Finding the biaxial strain in the (0001) plane that gives Si3Ge (P3m1) the strain normal to the plane I want

Which biaxial strain in the (0001) plane brings the strain normal to the plane of Si3Ge (P3m1) to 0.3 %, within 0.1 %, can be answered with AM05 calculations in VASP, and that is what was done here. Only -1.6, -0.8, +0.8 and +1.6 % are available as settings for the runs.

At +1.6 %, the first result is -0.5 %. The value so far is too low, and since a crystal that is stretched in a plane usually gets thinner across it, the next setting to try is +0.8 %, which gives -0.3 %.

Drawing a straight line through the two most recent points puts the target near -1.60 %, so the next run is at -1.6 %, the closest setting available, and it yields 0.6 %. A linear estimate from the last two results points to roughly -0.80 %. Running at -0.8 %, the nearest setting to that, gives 0.3 %. The result is within the tolerance, which ends the search after four runs.